### Dependence of the density of Cs6ZnCdBr10 (I-42m) on biaxial strain in the (001) plane

Calculations with PBE, carried out in VASP, are used to find the biaxial strain in the (001) plane that brings the density of Cs6ZnCdBr10 (I-42m) to 3.74 g/cm³, within 0.01 g/cm³. Of all possible settings, only 0, +1, +2 and +3 % are covered by calculations.

A first calculation at 0 % returns 3.82 g/cm³. At this point the value is too high. From physics, stretching a crystal usually lowers its density, so +2 % comes next, with a result of 3.74 g/cm³. With that, the result lies within the tolerance, and the search stops after two runs.